**Which strain along [0001] under uniaxial stress gives Co3Ge2S2 (R-3m) the wanted uniaxial stress**

We search for the strain along [0001] under uniaxial stress that brings the uniaxial stress of Co3Ge2S2 (R-3m) to -5.958 GPa, allowing 0.500 GPa, using PBEsol in VASP 6.6.1. The available runs cover -2.4, -1.2, +1.2 and +2.4 % and no other settings.

A first run at +1.2 % yields 2.387 GPa. The current result is too high, and more stretching needs more tensile stress. The search accordingly continues with -1.2 % and obtains -2.714 GPa. From the last two runs, a linear estimate gives -2.7 %. At -2.4 %, the closest available setting, the result is -5.712 GPa. With this, the target is met and the search is complete.